### Which of the crystals of space group Pmmm that contain palladium reaches a chosen formation energy

This section searches 13 crystals of space group Pmmm that contain palladium for a formation energy of -0.19 eV/atom, with a tolerance of 0.02 eV/atom. We compute the formation energy of one candidate after another with SevenNet-0 in SevenNet. Earlier calculations give the volume per atom of each candidate, as the following table lists.

```
candidate    volume per atom (Å³)
FeCoNiPd                   12.275
NiAuPd4Sn2                 16.435
FeCoAuPd                   14.240
Co2NiPd                    12.150
Fe2CoNi4Pd                 11.707
CoNiPd2Si8                 14.752
MnFePd5Pt                  14.948
MnNi5PdPt                  12.321
Ni2PdPt                    13.340
Mn2PdPt                    15.227
FeCoPdIr                   13.103
Cu2AuPd6Sn3                16.337
InNiCuPd                   14.562
```

The choice of the next candidate follows a trend seen in earlier results for crystals of space group Pmmm that contain palladium: a larger volume per atom mostly comes with a lower formation energy.

1. We take FeCoNiPd first and obtain a formation energy of 0.03 eV/atom.
2. Since the result exceeds the target, the next candidate has a larger volume per atom. We take FeCoAuPd (14.240 Å³) and find 0.08 eV/atom.
3. The result for FeCoAuPd moves away from the target, against the rule of thumb, so the volume per atom is not all that counts. We continue the search. We are above the target and move to NiAuPd4Sn2, whose volume per atom of 16.435 Å³ is larger. This gives -0.37 eV/atom.
4. From a linear estimate through the last two points, the target requires a volume per atom near 15.557 Å³. The nearest remaining candidate is Mn2PdPt, at 15.227 Å³, which gives -0.28 eV/atom.
5. Drawing a straight line through the two latest results, we expect the target at a volume per atom of roughly 14.019 Å³. InNiCuPd, with 14.562 Å³, lies nearest among the rest. It yields -0.20 eV/atom.

This is the crystal the search looks for, and the search ends after five runs.